Aim: find the strain along [0001] under uniaxial stress at which CdHgS2 (P3m1) has a transverse strain of 0.28 %, within 0.06 %. The runs use PBE in SIESTA. Worth bearing in mind that runs are limited to -2, -1, +1 and +2 %.

A first calculation at +1 % comes out at -0.32 %. -1 % was chosen next because a crystal that is stretched in one direction usually shrinks across it and the last value was too low. It comes out at 0.31 %. That is within the tolerance of the target, so the search stops here after two runs.